**Finding the right shear strain between [001] and [110] for a target minimum direct gap in InP (zinc blende)**

For InP (zinc blende), I searched for the shear strain between [001] and [110] that sets its minimum direct gap to 0.419 eV, within 0.010 eV, using PBEsol in GPAW 26.7.0. Only the following settings could be computed: 0, +2.25, +4.5 and +6.75 %.

I started at +2.25 % and got 0.511 eV. The value is above the target. With only one point I cannot yet tell the direction, so my second run is at +6.75 %, giving 0.322 eV. Fitting a straight line to the last two runs points to about +4.4 %. The nearest setting, +4.5 %, gives 0.419 eV. This is within the tolerance, so the search is over.

I have gathered all of these runs in the table that follows, listed in the order I ran them.

| strain (%) | minimum direct gap (eV) |
|---|---|
| 2.25 | 0.511 |
| 6.75 | 0.322 |
| 4.5 | 0.419 |